Finding the right pressure for a chosen static permittivity in Sr2CaF6 (Immm)

At which pressure does the static permittivity of Sr2CaF6 (Immm) reach 5.75, within 0.10? Calculations with PBEsol in the unnamed plane-wave code can answer this. Runs were possible at a fixed set of settings only. These were 0, 5, 10 and 15 GPa.

A first calculation at 0 GPa gives 7.87. The search began at an extreme setting. The result came out too high. Only settings on one side can bring it down, so 5 GPa is next. The new value is 6.75.

A linear estimate puts the target at roughly 9.5 GPa. We try 10 GPa, the nearest setting, and get 6.15. A straight line through the last two runs hits the target at about 13.3 GPa. The nearest available setting is 15 GPa. It gives 5.76. The target is reached at 15 GPa, where the result is 5.76.